The question is at which pressure the volume per atom of Al2Ru (Fddd) reaches 13.188 Å³, within 0.030 Å³. I answered it with revTPSS calculations in VASP. Keep in mind that I can only compute at 0, 2, 4 and 8 GPa.

My first run was at 0 GPa, which gives 13.737 Å³. So far the value is too high. We know that pressure lowers the volume per atom, so the next setting I tried was 2 GPa. It gave 13.590 Å³.

The straight line through the last two results hits the target around 7.5 GPa. The closest setting is 8 GPa, and that gives 13.193 Å³. This is close enough to 13.188 Å³, so no further runs were needed.

The table below lists all of these runs in the order I ran them.

| pressure (GPa) | volume per atom (Å³) |
|---|---|
| 0 | 13.737 |
| 2 | 13.590 |
| 8 | 13.193 |